Crystals that contain germanium screened for a target band gap

This search covers 11 crystals that contain germanium. The goal is a band gap of 2.2 eV, within 0.2 eV. Candidates are calculated one at a time with AM05 in VASP 6.6.1. Structure relaxation was done separately, with PBE.

The following table gives the known mean atomic mass of every candidate.

```
candidate   structure  mean atomic mass (u)
Hf2SiGeO8         I-4                  48.8
Ge2SiN4            Cc                  32.8
HfSi5Ge2C4       Pmm2                  42.7
Ge2SnTe2S          Cm                  91.9
CoPtSiGe       Pmc2_1                  88.7
ZrSiGeO6           P2                  32.0
Ge2TeS             Cm                  76.2
ZrSi5Ge2C4       Pmm2                  35.4
SiGeO4        P-42_1m                  27.5
Sc2GeTe3Se       Imm2                  89.2
NiPtRu2Ge4         Pm                  93.3
```

Earlier data on crystals that contain germanium help here. In these, the band gap is mostly smaller where the mean atomic mass is higher. This tells us which candidate to try.

The first candidate is HfSi5Ge2C4. Its band gap comes out as 0.0 eV. The result is below the target. The next candidate should have a lower mean atomic mass. We take SiGeO4, whose mean atomic mass is 27.5 u. It gives 2.7 eV. A linear estimate from the last two results points to a mean atomic mass near 30.3 u. The closest remaining candidate is ZrSiGeO6 (32.0 u). The result is 4.5 eV. The value for ZrSiGeO6 is further from the target than before. The mean atomic mass alone does not decide the outcome. We keep searching. We are above the target. Next is ZrSi5Ge2C4, with a higher mean atomic mass of 35.4 u. Its result is 0.0 eV. We are below the target. Next is Ge2SiN4, with a lower mean atomic mass of 32.8 u. Its result is 2.3 eV. This crystal meets the tolerance. The search ends after five runs.